## Which of the crystals of space group Imm2 has the wanted formation energy?

Which of 14 crystals of space group Imm2 has a formation energy of −2.661 eV/atom, within 0.100 eV/atom? We calculate the formation energy with SevenNet-0+D3(BJ) in SevenNet, one candidate at a time.

For each candidate we already have the volume per atom from previous calculations:

| candidate | volume per atom (Å³) |
|---|---|
| In5Sb4As | 33.6 |
| Zr2SiGeO8 | 10.9 |
| CaHf2PbO6 | 13.4 |
| TaNbN2 | 10.8 |
| SiGeSn2O8 | 10.6 |
| BaHf2PbO6 | 14.5 |
| Cd5SeS4 | 25.9 |
| SrCaZr2O6 | 13.7 |
| ZnCd2O3 | 15.0 |
| SrHf2PbO6 | 13.8 |
| Hg5SeS4 | 26.7 |
| Ti2SO | 12.2 |
| Al2GaSb3 | 29.1 |
| Zn2HgSeS2 | 22.5 |

We can narrow the search with a trend seen in earlier results for crystals of space group Imm2: those with a larger volume per atom mostly also have a higher formation energy.

The first candidate is Hg5SeS4, with a formation energy of −0.199 eV/atom.

Since the result is above the target, we look for a smaller volume per atom. Zr2SiGeO8, at 10.9 Å³, gives −2.695 eV/atom.

That is close enough to −2.661 eV/atom, and the search among the crystals is complete.